### Selection by elastic constant C11 from crystals that contain hafnium

For 11 crystals that contain hafnium I look for an elastic constant C11 of 189.4 GPa, allowing 8.0 GPa. The elastic constant C11 is calculated in SevenNet with SevenNet-l3i5, one candidate after another. For each candidate, the table gives its volume per atom from earlier calculations.

\begin{tabular}{lr}
\hline
candidate & volume per atom (Å³) \\
\hline
HfPtSi (half-Heusler) & 18.9 \\
HfNiGe (half-Heusler) & 17.0 \\
Hf2NbO6 (P-3m1) & 10.8 \\
HfZn2GeO6 (R3) & 10.9 \\
HfMoC (P3m1) & 14.3 \\
Sr3HfSnO7 (I4mm) & 14.9 \\
ScHf3Al12 (P4mm) & 17.3 \\
HfMnO3 (R3c) & 12.3 \\
ZrHf2TiS8 (P-42m) & 20.3 \\
Sr2CaHf3O9 (P4/mmm) & 14.1 \\
HfSnO4 (P-42\_1m) & 12.7 \\
\hline
\end{tabular}

The choice is guided by a trend seen earlier for crystals that contain hafnium. Where the volume per atom is larger, the elastic constant C11 is mostly lower.

Hf2NbO6 comes first and gives 379.0 GPa. That is too high, so I turn to a crystal with a larger volume per atom: HfPtSi, whose volume per atom is 18.9 Å³. It gives 187.0 GPa. This crystal meets the target of 189.4 GPa, so the search ends here.